This search fixes the biaxial strain in the (001) plane for which SrCu2Sb2 (P4/nmm) reaches an in-plane stress of 0.475 GPa, give or take 0.100 GPa. Calculations: PBEsol, VASP. The only settings we can calculate are -1, -0.5, +0.5 and +1 %.

The run at +1 % gives 0.952 GPa. The value so far is too high. Since more stretching needs more tensile stress, the next run moves to +0.5 %, which gives 0.475 GPa. That is within the tolerance. The search takes two runs in total.